# Finding the biaxial strain in the (0001) plane that gives Si5Ge3 (P3m1) a chosen volume per atom

Here we search for the biaxial strain in the (0001) plane that brings the volume per atom of Si5Ge3 (P3m1) to 21.242 Å³, to within 0.050 Å³. Each trial is a calculation with MACE-MPA-0 in MACE 0.3.16. Only -3, -2, -1 and 0 % are available as settings for the runs, and any answer must be chosen from among them.

We begin with a first run at -2 %, which gives 20.871 Å³. With a value that is too low, we can use what physics tells us to pick the next setting. In this case stretching a crystal usually gives it more volume, which points toward -1 %, and that setting gives 21.216 Å³. That result is close enough to the target, 21.242 Å³, and the search ends after two runs.